FeB4 (Pnnm): setting the in-plane stress by means of biaxial strain in the (010) plane

The aim is to find the biaxial strain in the (010) plane at which the in-plane stress of FeB4 (Pnnm) reaches −19.12 GPa, within 2.00 GPa. This is determined by calculations with PBEsol in VASP. The set of admissible settings is restricted to -3, -1.5, +1.5 and +3 %.

A first calculation is carried out at +1.5 %. It gives 8.10 GPa. With the value too high, the relation that more stretching needs more tensile stress determines the side on which to continue. The run at −3 % returns −17.92 GPa. This result is within the tolerance, and the search ends after two runs.